We calculate the ionisation energy of 8 films with (11-20) faces that contain sulfur one by one with PBE in CP2K 2026.2 until one reaches 5.9 eV within 0.1 eV. All structures have already been relaxed with PBEsol, and we use them as they are. Earlier calculations provide the band gap of each candidate, listed below.

```
candidate         crystal structure   film  band gap (eV)
SnPbSeS(11-20)                 P3m1  6.2 Å            0.7
ZnCd2Te2S(11-20)               P3m1  4.3 Å            2.3
Pb4SeS3(11-20)                 R-3m  4.2 Å            1.7
Hg2SeS(11-20)                  P3m1  4.3 Å            1.5
Zn3SeS2(11-20)                 P3m1  3.9 Å            2.7
Pb5SeS4(11-20)                 R-3m  8.4 Å            1.2
GeSn2Te2S(11-20)               P3m1  6.3 Å            0.3
AlAgS2(11-20)                  P3m1  8.7 Å            1.5
```

For films with (11-20) faces that contain sulfur, earlier results show that the ionisation energy mostly rises with the band gap, with a larger band gap giving a higher ionisation energy. This steers the search.

The search begins with Pb4SeS3(11-20). Its ionisation energy is 4.8 eV.

The result is too low, so we move to a crystal with a larger band gap: Zn3SeS2(11-20), with 2.7 eV. It gives 6.0 eV.

This is the crystal in question, and the search ends after two runs.